**Which of the crystals of space group P4/m that contain oxygen has the wanted formation energy**

The task is to find, among 10 crystals of space group P4/m that contain oxygen, a crystal with a formation energy of -2.5491 eV/atom, give or take 0.0400 eV/atom. We compute the candidates one by one with PBE in VASP. The table lists the volume per atom of each candidate from earlier calculations.

| candidate | volume per atom (Å³) |
|---|---|
| Sr2TiSnO6 | 13.014 |
| Sr2HfPbO6 | 14.585 |
| Li2TaNbO6 | 11.574 |
| Na2TaNbO6 | 12.240 |
| Sr2ZrSnO6 | 14.021 |
| Sr2HfTiO6 | 13.121 |
| Li2TaPO6 | 9.710 |
| Sr2HfSnO6 | 13.856 |
| Li2VSbO6 | 10.607 |
| Sr4Zr3SnO12 | 14.096 |

For crystals of space group P4/m that contain oxygen, those with a larger volume per atom mostly have a lower formation energy. We use this to choose the next candidate. The search begins with Sr2HfSnO6. The result is -2.8105 eV/atom. Below target. Sr2HfTiO6 has a smaller volume per atom, 13.121 Å³, and gives -3.2613 eV/atom. Sr2HfTiO6 does not follow the rule of thumb and lands further off. The volume per atom is not the whole story. We go on. Since the result is too low, the next candidate has a smaller volume per atom: Li2VSbO6, at 10.607 Å³, giving -1.8165 eV/atom. Fitting a straight line to the last two results points to about 11.882 Å³ in volume per atom. Among those left, Li2TaNbO6 is nearest with 11.574 Å³. Its result is -2.5744 eV/atom. That is the crystal we were after. The search ends.